Among 11 crystals that contain carbon, the task is to find a crystal whose elastic constant C33 is 40.8 GPa to within 10.0 GPa. The elastic constant C33 is calculated with MACE-MPA-0, in MACE, candidate by candidate.

For each candidate, the volume per atom from earlier calculations is as follows.

| candidate | structure | volume per atom (Å³) |
|---|---|---|
| Ta5SiC6 | P31m | 12.6 |
| Ti2Si3C5 | R3m | 11.7 |
| HfWCN | P3m1 | 11.2 |
| VMoSiC | P3m1 | 12.0 |
| Ba3C | P6_3/mcm | 45.8 |
| V8CN | P4/mmm | 12.5 |
| HfW2CN2 | P-3m1 | 10.9 |
| NbV2B2C | P-3m1 | 10.4 |
| ZrHf4C4O | R3m | 12.5 |
| GdB5C | P4mm | 9.5 |
| Si20Sn3C | P3m1 | 21.1 |

For crystals that contain carbon, earlier data link a larger volume per atom to a lower elastic constant C33 in most cases, and this steers the selection.

A first calculation, for NbV2B2C, gives 436.4 GPa. As the value is above the target, Ba3C is chosen next for its larger volume per atom of 45.8 Å³. It yields 44.7 GPa. This crystal is the one sought, and the search ends.